### Selection among crystals that contain gold by maximum zone-centre phonon frequency without LO shift

Among 11 crystals that contain gold, one with a maximum zone-centre phonon frequency without LO shift of 125 cm⁻¹ to within 8 cm⁻¹ is sought. Candidates are calculated one after another, using PET-OMat-S in UPET.

The volume per atom of each candidate is known from earlier calculations and is listed below.

| candidate | volume per atom (Å³) |
|---|---|
| ZrAu2 (I4/mmm) | 19.0 |
| Ga4CdAu (Pmn2_1) | 20.4 |
| SrAuAs (P6_3/mmc) | 25.5 |
| CoAgAu2 (C2/m) | 16.4 |
| Cu2Au3Pd2Si3 (P2/m) | 15.8 |
| FeCuAuPt (Pmm2) | 14.5 |
| CdAu3 (Fm-3m) | 18.7 |
| Cu2Au (cubic Laves) | 13.8 |
| InAu4Sn2Sb (I4/mmm) | 23.9 |
| GaAuSn (I4mm) | 21.4 |
| CdAuPdPt (P2/m) | 17.0 |

Among crystals that contain gold, a larger volume per atom has in earlier results mostly gone with a lower maximum zone-centre phonon frequency without LO shift, and the choice is made accordingly.

The first calculation, for Cu2Au, gives 327 cm⁻¹. The result is too high. The next candidate therefore has a larger volume per atom: InAu4Sn2Sb, at 23.9 Å³, which gives 113 cm⁻¹. The result is too low. The next candidate therefore has a smaller volume per atom: Ga4CdAu, at 20.4 Å³, which gives 172 cm⁻¹. Since the value exceeds the target, the search moves to a larger volume per atom and takes GaAuSn (21.4 Å³). Its result is 128 cm⁻¹. This lies within the tolerance, which identifies this crystal as the one sought.